## Finding the biaxial strain in the (001) plane that gives Hf2Au (I4/mmm) a chosen mean nearest-neighbour distance

We want to find the biaxial strain in the (001) plane at which Hf2Au (I4/mmm) has a mean nearest-neighbour distance of 2.9815 Å, give or take 0.0004 Å. To get there we run PBE calculations in VASP 6.6.1. Keep in mind that runs are possible only at 0, +1.5, +3 and +4.5 %, and at no other setting.

We begin at 0 %, which gives 2.9790 Å. Here the physics tells us where to go: stretching a crystal usually moves its atoms apart. Our value is too low, so we step to +3 % and get 2.9843 Å. Putting a straight line through the last two results puts the target at roughly +1.4 %. The closest setting is +1.5 %, and there we get 2.9815 Å. This is close enough to 2.9815 Å, and we can stop after three runs.

To keep track, this is the full list of runs, in the order they were done.

\begin{tabular}{lr}
\hline
strain (\%) & mean nearest-neighbour distance (Å) \\
\hline
0 & 2.9790 \\
3 & 2.9843 \\
1.5 & 2.9815 \\
\hline
\end{tabular}